The task is to find the share of Se replaced by S at which ZnCd3Se4 (Pmm2) has a lattice parameter c of 5.900 Å, within 0.010 Å, using PBE calculations in the unnamed code. The calculations can only be run at a fixed set of settings: 0, 25, 50, 75 and 100 %.

At 50 %, the starting point, the result is 5.954 Å. This lies above the target. A second run at 100 % is needed to find the direction, and it gives 5.817 Å. The last two points, joined by a straight line, suggest about 70 %. Taking the nearest setting, 75 %, the result is 5.898 Å. That is within the tolerance, so the search ends after three runs.